## Thickness of a film with (010) faces as a handle on the band gap of Ge2Sn2Te3Se (Cm)

For Ge2Sn2Te3Se (Cm), the task is to tune the thickness of a film with (010) faces until the band gap is 0.631 eV to within 0.004 eV. The calculations were done with PBE in VASP. Only 4.3, 6.5, 8.6 and 10.8 Å are available as settings for the runs, so intermediate values can't be checked directly.

Starting at 4.3 Å, the result is 0.730 eV. That first value was too high, and because it came from the setting at the edge of the range, there's just one direction left to try. 6.5 Å came next and gave 0.640 eV. That was a step in the right direction but too small. At 8.6 Å, further on, the result is 0.629 eV. That's within the tolerance, so the search is done.